My question here is which of 13 crystals of space group F-43m reaches a maximum zone-centre phonon frequency without LO shift of 112.94 cm⁻¹, with a tolerance of 20.00 cm⁻¹. I answered it by calculating candidates one after another with MACE-MPA-0 in MACE 0.3.16. Earlier calculations provide the mean nearest-neighbour distance of every candidate, and I collect them here.

| candidate | mean nearest-neighbour distance (Å) |
|---|---|
| Al4CoCuO8 | 1.942 |
| InMo4Se8 | 2.518 |
| InAgAu2 | 2.911 |
| TaVCo4 | 2.483 |
| Cr4AlCuTe8 | 2.672 |
| CoCuIr4O8 | 2.042 |
| InCoNiCu | 2.598 |
| NaPtRhBi | 2.881 |
| MnCoOsSi | 2.514 |
| GaCoNiCu | 2.483 |
| AlCoNiCu | 2.471 |
| K2ZrNiO4 | 2.353 |
| SrDyCdSbO6 | 2.196 |

My choice is guided by earlier results for crystals of space group F-43m, in which those with a larger mean nearest-neighbour distance mostly show a lower maximum zone-centre phonon frequency without LO shift. The search starts with AlCoNiCu. Its maximum zone-centre phonon frequency without LO shift is 297.70 cm⁻¹. Too high. The next choice is therefore InCoNiCu, with a larger mean nearest-neighbour distance of 2.598 Å. Its result is 204.46 cm⁻¹. A linear estimate from the last two results places the target near a mean nearest-neighbour distance of 2.723 Å. The closest remaining candidate is Cr4AlCuTe8 (2.672 Å), which gives 263.30 cm⁻¹. The result for Cr4AlCuTe8 does not follow the rule of thumb and lies further from the target. The mean nearest-neighbour distance is therefore not the only factor, and I continue. Since the value exceeds the target, the next candidate should have a larger mean nearest-neighbour distance. I chose NaPtRhBi (2.881 Å) and obtained 226.18 cm⁻¹. The result is above the target. Moving to a larger mean nearest-neighbour distance, I took InAgAu2, at 2.911 Å, which gives 125.31 cm⁻¹. That matches the target of 112.94 cm⁻¹, and the search among the crystals is complete.